## Setting the band gap of HgAsI2N (Amm2) by varying the pressure

At which pressure does the band gap of HgAsI2N (Amm2) reach 0.6 eV, within 0.1 eV? Calculations with vdW-DF-cx in VASP answer this. The structures used here come from an earlier relaxation with rev-vdW-DF2. Runs can only be done at 0, 1.5, 3 and 6 GPa. Nothing in between is available.

We start at 0 GPa and obtain 1.1 eV.

With the first run at an extreme setting giving too high a value, there was only one way to go, and 1.5 GPa was run next, giving 0.9 eV.

From a linear estimate through the last two points, the target lies near 3.7 GPa. The closest available setting, 3 GPa, yields 0.8 eV.

A straight line through the two latest runs crosses the target at about 6.0 GPa. The run at 6 GPa, nearest to this, gives 0.6 eV.

This lies within the tolerance, and the search ends.